Selecting from crystals that contain zinc by effective electron mass

Among 13 crystals that contain zinc, we look for one whose effective electron mass is 0.16 mₑ, allowing 0.01 mₑ. Each candidate's effective electron mass is calculated in turn using LDA in GPAW. The geometries were taken from an earlier relaxation with r2SCAN, a method different from the one used here. We begin from the band gaps obtained in earlier calculations, shown for each candidate in the table that follows.

| candidate | band gap (eV) |
|---|---|
| Zn2BeS3 (P3m1) | 2.57 |
| MgZnPI (Pmm2) | 1.41 |
| Zn3HgSe2S2 (Cm) | 0.48 |
| Zn2AgBO4 (I-42m) | 0.42 |
| ZnGe2O5 (P-1) | 1.99 |
| HfZnN2 (R-3m) | 1.50 |
| HfZn2SnO6 (R3) | 2.66 |
| Zn2CdHg2S5 (Imm2) | 0.42 |
| MgZnCd2O4 (P1) | 0.49 |
| Zn4Be2Cd3Hg3S12 (Cm) | 0.57 |
| MgZnSeS (P3m1) | 1.60 |
| Zn2Cd9HgS12 (Cm) | 0.82 |
| ZnCd3S4 (Pm) | 0.98 |

Within crystals that contain zinc, those with a larger band gap have in earlier results mostly shown a larger effective electron mass, so the band gap serves as a guide when choosing among the candidates.

Beginning with Zn2Cd9HgS12, we find an effective electron mass of 0.10 mₑ.

Since the result is below the target, we turn to a crystal with a larger band gap, namely ZnCd3S4 (0.98 eV). It gives 0.11 mₑ.

A linear estimate based on the last two results gives a band gap of about 1.78 eV, and MgZnSeS, with 1.60 eV, is closest among the remaining candidates. Its result is 0.16 mₑ.

The search is thus finished after three runs, since this crystal is the one we set out to find.